Tuning the mean nearest-neighbour distance of AlInP2 (P-4m2) by biaxial strain in the (001) plane

Calculations with r2SCAN, carried out in the unnamed plane-wave code, are used to find the biaxial strain in the (001) plane that brings the mean nearest-neighbour distance of AlInP2 (P-4m2) to 2.4208 Å, within 0.0010 Å. Runs exist for -0.8, 0, +0.8 and +1.6 % only.

A first calculation at 0 % returns 2.4269 Å. The value so far is too high. Since stretching a crystal usually moves its atoms apart, the next setting is -0.8 %, on the side this points to. It gives 2.4204 Å. That result meets the target of 2.4208 Å within the tolerance, so no further runs are needed. For exactly 2.4208 Å, interpolating between runs gives a setting of about -0.751 %.